We look among 12 crystals of two elements for one with a transverse speed of sound of 1.4 km/s, within 0.1 km/s. Each candidate is calculated separately with PBE in Quantum ESPRESSO.

Earlier calculations give the mean nearest-neighbour distance of each candidate, as listed in the table below.

\begin{tabular}{lrr}
\hline
candidate & structure & mean nearest-neighbour distance (Å) \\
\hline
VH2 & fluorite & 1.822 \\
Be5Pd & F-43m & 2.235 \\
CoAg3 & Cu3Au type & 2.856 \\
GaF3 & R-3c & 1.921 \\
MgTe2 & Pa-3 & 2.857 \\
SrO & rock salt & 2.593 \\
Si3Ge & P-4m2 & 2.386 \\
GeC & rock salt & 2.195 \\
CaSe & rock salt & 2.979 \\
MgSe & wurtzite & 2.594 \\
BP & zinc blende & 1.969 \\
KI & rock salt & 3.579 \\
\hline
\end{tabular}

Earlier results for crystals of two elements show that those with a larger mean nearest-neighbour distance mostly have a lower transverse speed of sound. We use this to decide which candidate to try next. The first candidate is GaF3, and its transverse speed of sound comes out as 3.2 km/s. The value exceeds the target, so Si3Ge, with a larger mean nearest-neighbour distance of 2.386 Å, comes next and gives 4.4 km/s. Here the trend breaks down: Si3Ge ends up further from the target. We keep in mind that the mean nearest-neighbour distance is only a rough guide and continue. Since the value is above the target, we try KI, with a larger mean nearest-neighbour distance of 3.579 Å. This gives 1.4 km/s. The search ends here, since this is the crystal we wanted.